Tuning the density of CaZnO2 (P3m1) by biaxial strain in the (11-20) plane

Goal: find the biaxial strain in the (11-20) plane that brings the density of CaZnO2 (P3m1) to 4.090 g/cm³ within 0.006 g/cm³, using LDA calculations in VASP. Only the following settings can be run: -4.5, -3, -1.5 and 0 %.

The first run, at -4.5 %, gives 4.203 g/cm³. The value so far is too high. Since stretching a crystal usually lowers its density, I moved to -3 %, which gave 4.172 g/cm³. A linear estimate from the last two points puts the target near +1.0 %. I ran the closest setting, 0 %, and got 4.092 g/cm³. That is within tolerance, so I stopped there.